Exercise: find the biaxial strain in the (0001) plane for which the strain normal to the plane of Hg4Se3S (P3m1) equals -1.227 % to within 0.200 %. We use AM05, as implemented in SIESTA. Only the settings -2.4, -1.2, +1.2 and +2.4 % are available for the calculations.

Step 1: run at +2.4 %. The value is -2.434 %. Physics helps here: a crystal that is stretched in a plane usually gets thinner across it. The current value is too low. So we move to -1.2 %. Its result is 1.228 %. A linear estimate from the last two runs gives about +1.2 %. The nearest setting we can use is +1.2 %. There the value is -1.220 %. This lies within the tolerance, so we are done.